The target is an ionisation energy of 4.747 eV for InSb (zinc blende), with a tolerance of 0.009 eV. The setting to be varied is the thickness of a film with (110) faces. All runs use LDA in Quantum ESPRESSO 7.5. The choice of setting is limited. A run can be made at 4.6, 6.8, 9.1 and 11.4 Å only.

A first calculation at 4.6 Å yields 4.961 eV. The value from the first run is too high. That run used the outermost setting, so nothing lies further in that direction. We therefore turn to 6.8 Å, and obtain 4.764 eV. The last step went the right way, but not far enough. The next run is at 9.1 Å, further on. It gives 4.741 eV. The target of 4.747 eV is thus met. The search required three runs.